## Matching a required density of states near the Fermi level within films that contain tungsten

This entry records a search among 14 films that contain tungsten for one with a density of states near the Fermi level of 0.927 states/eV per atom, within 0.020 states/eV per atom. Candidates are calculated one after another with r2SCAN, using VASP. The candidates and their mean nearest-neighbour distance, taken from earlier calculations, are shown below.

| candidate | crystal structure | film | mean nearest-neighbour distance (Å) |
|---|---|---|---|
| Ta2W2Mo(010) | Cm | 9.0 Å | 2.69 |
| NbAl6W(010) | C2/m | 3.9 Å | 2.60 |
| TaW(010) | Cmme | 6.9 Å | 2.74 |
| W3Mo4(110) | C2/m | 4.3 Å | 2.48 |
| RuWO4(010) | Cmmm | 10.3 Å | 1.94 |
| WP(001) | Pnma | 9.3 Å | 2.45 |
| WAs(110) | I4_1md | 4.7 Å | 2.52 |
| WMo5(100) | C2/m | 15.4 Å | 2.64 |
| NbWSi4(100) | Cmmm | 6.9 Å | 2.56 |
| VWSi4(110) | C2/m | 5.9 Å | 2.49 |
| WSiC2(11-20) | R3m | 7.7 Å | 1.89 |
| CuPt2W(110) | P4/mmm | 3.9 Å | 2.60 |
| AlRu2W(110) | Heusler | 6.4 Å | 2.58 |
| ZrWSi2(010) | Pmc2_1 | 14.9 Å | 2.49 |

Candidates are picked using a trend seen in earlier results for films that contain tungsten, where a larger mean nearest-neighbour distance mostly goes with a higher density of states near the Fermi level.

The first candidate is Ta2W2Mo(010), with a density of states near the Fermi level of 0.726 states/eV per atom.

Too low, so TaW(010) is chosen next for its larger mean nearest-neighbour distance of 2.74 Å. Its result is 0.925 states/eV per atom.

With this result the crystal sought has been found, and the search ends.